## Finding the strain along [100] under uniaxial stress at which GeSnO4 (Pmn2_1) has the transverse strain we want

Which strain along [100] under uniaxial stress brings the transverse strain of GeSnO4 (Pmn2_1) to 0.531 %? We accept anything within 0.050 %. To find out, we run rigid-ion Morse in LAMMPS. Nothing between the listed points is computed. The available settings are -2, -1, +1 and +2 %.

Start with +1 %. The value comes out at −0.262 %.
The value came out too low. What we know is that a crystal that is stretched in one direction usually shrinks across it. So −1 % is the sensible next step. It gives 0.276 %.
Draw a straight line through the last two runs. It hits the target at about −1.9 %. The nearest setting we can use is −2 %, and it gives 0.555 %.
That is close enough to the target. The search took three runs.

Every run described above is in the next table. The rows follow the order of the runs.

| strain (%) | transverse strain (%) |
|---|---|
| 1 | −0.262 |
| −1 | 0.276 |
| −2 | 0.555 |